This search looked for the biaxial strain in the (0001) plane that brought the density of Y2Sc3Al2N7 (R3m) to 4.840 g/cm³, within 0.006 g/cm³, using PET-MAD-S 1.6+D3(BJ) calculations in UPET 0.3.1. The calculations could be set up only at the following settings: -0.5, 0, +0.5 and +1 %.

The search began at -0.5 %, which gave 4.963 g/cm³. The last value was too high. The next setting, 0 %, was taken from the side indicated by the fact that stretching a crystal usually lowers its density, and the run gave 4.923 g/cm³. A linear estimate from the last two runs put the target at about +1.04 %, so the next run was at +1 %, the closest setting available. It gave 4.842 g/cm³. The result matched the target of 4.840 g/cm³ within the tolerance, and no further runs were made.